We have been working through 9 crystals of three elements to find one with a transverse speed of sound of 2.386 km/s, within 0.060 km/s, by calculating the transverse speed of sound of each candidate in turn with PET-OMat-S in UPET 0.3.1. Earlier calculations have already given the volume per atom for every candidate, and these values are collected in the following table.

| candidate | structure | volume per atom (Å³) |
|---|---|---|
| Sr2MnS4 | I4/mmm | 22.929 |
| Ta2SiGe | Pmmm | 16.472 |
| Zr6CN5 | P2/m | 12.296 |
| MgNiF4 | Cmmm | 11.438 |
| Ge2TeS | P4/mmm | 24.023 |
| Pb2TeSe | R-3m | 32.624 |
| TaCrP2 | Imm2 | 14.386 |
| Mn2FeCo | Pmm2 | 10.397 |
| AlBiS3 | P2_1/m | 24.040 |

For crystals of three elements, previous results indicate that the transverse speed of sound tends to be lower where the volume per atom is larger, and the choice of the next candidate followed this trend.

A first calculation, for MgNiF4, yielded a transverse speed of sound of 3.269 km/s.

This is too high, so we turned next to a crystal with a larger volume per atom, namely Sr2MnS4, whose volume per atom is 22.929 Å³. It gave 2.365 km/s.

This is the crystal that was sought, so the search ended here after two runs.